Task: among 9 crystals of space group F-43m, find one with an elastic constant C12 of 76.4 GPa, within 5.0 GPa. Method: r2SCAN. Program: the unnamed code. One candidate per run. The formation energy of every candidate is known from earlier calculations:

| candidate | formation energy (eV/atom) |
|---|---|
| NbNiWMo | 0.133 |
| Li2InPt | −0.632 |
| LiAlCo4Se8 | −0.565 |
| TiAlIrW | −0.393 |
| ZrSiO4 | −3.198 |
| AlNiWMo | −0.022 |
| TiNbRuMo | −0.388 |
| LiScCo4Se8 | −0.646 |
| Li2CdPt | −0.485 |

The choice uses a trend seen before in crystals of space group F-43m. Crystals of this kind with a higher formation energy mostly have a higher elastic constant C12.

First candidate: LiAlCo4Se8. Its elastic constant C12 comes out at 62.1 GPa.

Too low. So the next candidate has a higher formation energy. This is TiNbRuMo, at −0.388 eV/atom. Result: 131.5 GPa.

The result is too high. Next is a crystal with a lower formation energy: Li2CdPt, with −0.485 eV/atom. It gives 71.5 GPa.

It matches 76.4 GPa within the tolerance. The search ends with this crystal.